The aim of this part of the work was to locate the biaxial strain in the (001) plane for which the mean nearest-neighbour distance of La3InN (Pm-3m) equals 2.7588 Å within a tolerance of 0.0030 Å. The calculations were carried out with optB88-vdW in CP2K. Since runs are possible only at -3, -2, -1 and 0 %, the answer is restricted to these values.

An initial calculation at 0 % yields 2.7976 Å. It is known that stretching a crystal usually moves its atoms apart. As the current result was too high, this pointed to -1 % as the next setting, and the run there gave 2.7777 Å. Drawing a straight line through the last two points suggests that the target is reached at roughly -1.9 %. At the nearest available setting, -2 %, the calculation yields 2.7580 Å. This value lies within the tolerance, so the search was complete after three runs.